Dependence of the mean nearest-neighbour distance of Nb4Cr4CN3 (Amm2) on shear strain between [100] and [010]

The shear strain between [100] and [010] at which the mean nearest-neighbour distance of Nb4Cr4CN3 (Amm2) reaches 2.0581 Å, within 0.0009 Å, is sought by calculations with rSCAN in VASP 6.6.1. Runs are possible only at the following settings: 0, +2.25, +4.5 and +6.75 %.

The initial calculation is performed at +4.5 % and yields 2.0632 Å.
This is too high, and one run does not show which way to go, so a second run is made at +6.75 %. It gives 2.0580 Å.
With this, 2.0581 Å is reached within the tolerance, and no further setting is tried.